The aim is to determine at which biaxial strain in the (001) plane the mean nearest-neighbour distance of SrCaTiPbO6 (I-4) reaches 2.0789 Å, within 0.0007 Å. This is addressed with calculations at the PBEsol level in the unnamed plane-wave code. Calculations are available only at -2.25, -1.5, -0.75 and 0 %.

The first run, at -0.75 %, gives 2.0747 Å. The value obtained so far is too low. Since stretching a crystal usually moves its atoms apart, the next setting is 0 %, which gives 2.0785 Å. The value is thus close enough to the target of 2.0789 Å, and the search concludes.